Finding the biaxial strain in the (001) plane that gives MnAl (CsCl type) a chosen Fermi velocity

Using VASP 6.6.1 with PBEsol, we search for the biaxial strain in the (001) plane giving MnAl (CsCl type) a Fermi velocity of 2.684 ×10⁵ m/s, within 0.008 ×10⁵ m/s. Runs can only be done at 0, +0.8, +1.6 and +2.4 %.

The first run, at 0 %, gives 2.647 ×10⁵ m/s. Since the opening run used a limiting setting and its value was too low, only one side is left to try. Running +0.8 % next gives 2.682 ×10⁵ m/s. This lies within the tolerance of the target, so the search ends after two runs.